The question addressed here is which of 15 platinum-doped crystals has a substitution energy of 8.9 eV, within 0.3 eV. The substitution energy is calculated for one candidate at a time with PBEsol in Quantum ESPRESSO 7.5. For each candidate the distance to the site's neighbours is known from prior calculations, as set out below.

```
candidate  crystal structure                                                               defect  mean distance to neighbours (Å)
Rh2O3                   R-3c                                           Pt-doped, cell of 40 atoms                             2.07
NbAl2Ru                I-4m2                                           Pt-doped, cell of 32 atoms                             2.78
TiOs               CsCl type                                           Pt-doped, cell of 32 atoms                             2.69
AuSn               NiAs type                                           Pt-doped, cell of 32 atoms                             2.77
NbCo2            cubic Laves                                           Pt-doped, cell of 24 atoms                             2.44
Al3Cu2                 P-3m1                                           Pt-doped, cell of 30 atoms                             2.63
LiZn3SbO6               R-3c                                           Pt-doped, cell of 44 atoms                             2.41
InPd5As               P4/mmm                                           Pt-doped, cell of 28 atoms                             2.83
LiNbO3                   R3c                                           Pt-doped, cell of 40 atoms                             1.98
Ir                       fcc                                           Pt-doped, cell of 27 atoms                             2.73
Mg5Au                    R32                                           Pt-doped, cell of 24 atoms                             2.97
CoNiSi2                 Pmmm  Pt-doped, −3.6% biaxial strain in the (100) plane, cell of 32 atoms                             2.66
TiAlRu2              Heusler                                           Pt-doped, cell of 32 atoms                             2.65
Co3IrSi4                  R3                                           Pt-doped, cell of 32 atoms                             2.61
NiSi2               fluorite                                           Pt-doped, cell of 24 atoms                             2.45
```

Prior results for platinum-doped crystals suggest that the substitution energy is mostly lower where the distance to the site's neighbours is larger, and the search makes use of this relation.

The first candidate is Pt-doped Ir, and its substitution energy comes out at 0.3 eV. This result is too low, so a crystal with a smaller distance to the site's neighbours is taken next: Pt-doped LiNbO3, whose distance to the site's neighbours is 1.98 Å. It gives 9.0 eV. Accordingly, this is the crystal sought, and no further candidates need to be examined.